The search for a specified bulk modulus among crystals that contain indium

Which of 10 crystals that contain indium has a bulk modulus of 119 GPa, to within 5 GPa? To answer this, the bulk modulus is calculated for one candidate at a time, with SevenNet-0+D3(BJ) in SevenNet.

Previous calculations provide the mean nearest-neighbour distance of each candidate, and the table below gathers them together.

```
candidate,mean nearest-neighbour distance (Å)
ZnIn2Se4 (Aem2),2.536
LiInO2 (P4_12_12),1.972
InSbTe2S (R3m),2.858
Sc3InO6 (Pc),2.087
InN (wurtzite),2.167
ScInO3 (R3m),2.092
ScInSiGeO7 (P1),1.761
AlInCu2O4 (P-3m1),1.908
ScGa2InO6 (R3),1.987
Ga2In3Sb5 (C2),2.716
```

Since earlier results for crystals that contain indium show the bulk modulus mostly to be lower when the mean nearest-neighbour distance is larger, the candidates are chosen with this in mind.

1. For the first candidate, ScGa2InO6, the bulk modulus comes out at 186 GPa.
2. That is too high, so the next candidate is a crystal with a larger mean nearest-neighbour distance: ZnIn2Se4, whose mean nearest-neighbour distance is 2.536 Å. It gives 35 GPa.
3. Assuming a straight line through the last two results gives an estimated mean nearest-neighbour distance of 2.231 Å. Of the candidates still open, InN, with 2.167 Å, is closest. It gives 119 GPa.

That matches the target, 119 GPa, and the search ends here.